Goal: find the pressure at which the volume per atom of NiRuGe2 (P2_1) reaches 13.226 Å³, within 0.040 Å³. Calculated with PBE in VASP 6.6.1. The available settings are 0, 4, 8 and 12 GPa. Nothing in between can be run.

First run at 12 GPa: 12.969 Å³.
Value too low at this point. Pressure lowers the volume per atom, so we try 4 GPa next. The run gives 13.492 Å³.
By a straight line through the last two points, the target lies at about 8.1 GPa. The run at 8 GPa, the closest setting available, gives 13.214 Å³.
That is within the tolerance. We stop here.

Run list, oldest first:

| pressure (GPa) | volume per atom (Å³) |
|---|---|
| 12 | 12.969 |
| 4 | 13.492 |
| 8 | 13.214 |